Dependence of the electron affinity of WS2 (P6_3/mmc) on the number of layers

The aim here is to find the number of layers that gives WS2 (P6_3/mmc) an electron affinity of 4.105 eV within 0.004 eV. All calculations were done with optB88-vdW in CP2K 2026.2. Only 1, 2, 3 and 4 layers can be used as settings.

I started at 4 layers, which gives 4.212 eV. First run: an extreme setting, and the value is too high. There is nothing further out in that direction, so the search moves the other way. 3 layers gives 4.170 eV. Since the last step did not go far enough, I moved on to 1 layer and obtained 4.097 eV. Because the results at 1 layer and 3 layers lie on either side of the target, I tried 2 layers next. This gives 4.106 eV. The value is within the tolerance, so the search was complete after four runs.